Using r2SCAN calculations in VASP 6.6.1, one crystal at a time, we look among 10 crystals of space group P4/mmm for a mean nearest-neighbour distance of 2.586 Å, within 0.030 Å.

For each candidate we already know the mean atomic mass, as shown in the following table.

```
candidate  mean atomic mass (u)
NaLiO2                    15.48
Ta3NbMo4                 127.44
TaPbNO2                   86.83
KScSn2O6                  41.75
Al4CuPt                   61.09
NiW                      121.27
ZrTiTaAl5                 56.87
ScMnS2                    41.00
LaYSe2                    96.44
KWN2F                     53.99
```

To guide the choice, we use what earlier results for crystals of space group P4/mmm show, namely that a higher mean atomic mass usually comes with a larger mean nearest-neighbour distance.

For ZrTiTaAl5, our first candidate, the result is 2.822 Å. We are above the target and therefore move to a lower mean atomic mass. For ScMnS2, at 41.00 u, we find 2.597 Å. The result meets the condition, so this is the crystal sought, found after two runs.